Using SevenNet 0.13.0 with SevenNet-l3i5, we search for the strain along [010] under uniaxial stress at which SrTi2PbO6 (Pmm2) reaches a mean nearest-neighbour distance of 1.9998 Å, within 0.0009 Å. Calculations are available only at the following settings: 0, +1.2, +2.4 and +3.6 %.

A first run at +3.6 % yields 2.0340 Å. The value so far is too high. Since stretching a crystal usually moves its atoms apart, the next setting should lie on the side this indicates, so we try +2.4 %. It gives 2.0026 Å. The last step went the right way but not far enough, so the next run is at 0 %, further on. It gives 1.9980 Å. From a straight line through the two most recent results, the target lies at about +0.9 %. So the next run is at +1.2 %, the nearest available setting. It gives 2.0003 Å. This lies close enough to the target, and we stop here.

To summarize, the table that follows gives each run in turn, in the order in which they were made.

| strain (%) | mean nearest-neighbour distance (Å) |
|---|---|
| 3.6 | 2.0340 |
| 2.4 | 2.0026 |
| 0 | 1.9980 |
| 1.2 | 2.0003 |